Search for a target change in volume per atom among nickel-doped crystals that contain arsenic

The aim is to identify, among 9 nickel-doped crystals that contain arsenic, a crystal whose change in volume per atom is -0.7 % to within 0.1 %. Candidates are calculated one after another with PBEsol using VASP.

Earlier calculations give the following values of distance to the site's neighbours for the candidates.

| candidate | crystal structure | defect | mean distance to neighbours (Å) |
|---|---|---|---|
| BaCu2As2 | I4/mmm | Ni-doped, cell of 25 atoms | 2.353 |
| SrMnCoAs2 | I-4m2 | Ni-doped, cell of 25 atoms | 2.345 |
| Ca4BiAs | I4mm | Ni-doped, cell of 30 atoms | 3.200 |
| CaCo2As2 | I4/mmm | Ni-doped, cell of 25 atoms | 2.336 |
| CsCo2As2 | I4/mmm | Ni-doped, cell of 25 atoms | 2.319 |
| Al2SbAs | R3m | Ni-doped, cell of 28 atoms | 2.407 |
| LiFeAs | P4/nmm | Ni-doped, cell of 24 atoms | 2.635 |
| Ru2BiAsO6 | R3 | Ni-doped, cell of 30 atoms | 2.085 |
| Al2Ga3As2P3 | Cm | Ni-doped, cell of 30 atoms | 2.233 |

In earlier results for nickel-doped crystals that contain arsenic, the change in volume per atom was mostly smaller when the distance to the site's neighbours was larger. This tendency is used to select among the candidates. Calculated first, Ni-doped LiFeAs has a change in volume per atom of -3.2 %. This result is too low. A crystal with a smaller distance to the site's neighbours is therefore next. This is Ni-doped Al2Ga3As2P3, with a distance to the site's neighbours of 2.233 Å. It gives -1.6 %. Too low, so the search moves to a smaller distance to the site's neighbours. Ni-doped Ru2BiAsO6, with 2.085 Å, gives 1.3 %. The search closes here without a result. According to the results collected and the rule used to guide the search, a crystal meeting the aim would have a distance to the site's neighbours from 2.085 Å to 2.233 Å, and no untried candidate lies in this range. The closest approach, -1.6 %, belongs to Ni-doped Al2Ga3As2P3.